## Crystals that contain sodium screened for a target elastic constant C33

The question is this. Which of 9 crystals that contain sodium has an elastic constant C33 of 38.98 GPa, within 8.00 GPa? The elastic constant C33 is calculated for one candidate at a time, with PBEsol in the unnamed plane-wave code. The formation energy of each candidate is known from earlier calculations. The values are listed below.

| candidate | structure | formation energy (eV/atom) |
|---|---|---|
| Na2Ag2TeSe | P4/nmm | -0.5504 |
| Na2TaNbO6 | R3 | -2.6275 |
| Na2TaNbO6 | P4/mmm | -2.6089 |
| Na3TaSe3S | R3m | -0.9427 |
| KNa2AgO2 | I4mm | -0.9985 |
| NaZnP | P6_3mc | -0.3585 |
| NaHgP | P6_3mc | -0.2037 |
| NaIn2 | P6_3/mmc | -0.1283 |
| NaCdP | P6_3mc | -0.2496 |

Among crystals that contain sodium, a higher formation energy mostly goes with a lower elastic constant C33. We use this to guide the search.

First, NaZnP is calculated. Its elastic constant C33 is 55.84 GPa. This is too high. The next candidate should have a higher formation energy. We take NaCdP, with a formation energy of -0.2496 eV/atom. It gives 36.98 GPa. With this result the target is met. The search ends here.